Out of 15 crystals of space group P-6m2, one is sought whose formation energy equals -3.14 eV/atom within 0.07 eV/atom. The formation energy is computed candidate by candidate with MACE-MPA-0 in MACE.

For each candidate the mean atomic mass is known in advance, as listed below.

```
candidate   mean atomic mass (u)
KNbNCl                        45
LiNbNCl                       37
PdPtRu2Si2                    93
ScAl2As3                      54
YGa3N4                        44
Al3Ni                         35
Al4AsPSe3                     50
NaNbNCl                       41
Ni4WMo3                       88
Mn6PtIr                       90
SrPdPt4                      162
ZrTaN2                        75
Sc2AlGaO6                     28
Co2Ru4WMo                    100
MgCuO2                        30
```

Among crystals of space group P-6m2, the mean atomic mass and the formation energy mostly rise together, according to earlier results. The search uses this relation. The calculation begins with YGa3N4 and yields -0.49 eV/atom. This result is too high. A crystal with a lower mean atomic mass is taken next. This is Sc2AlGaO6, with a mean atomic mass of 28 u, and it gives -3.13 eV/atom. This crystal meets the target of -3.14 eV/atom within the tolerance. Two runs were needed in total.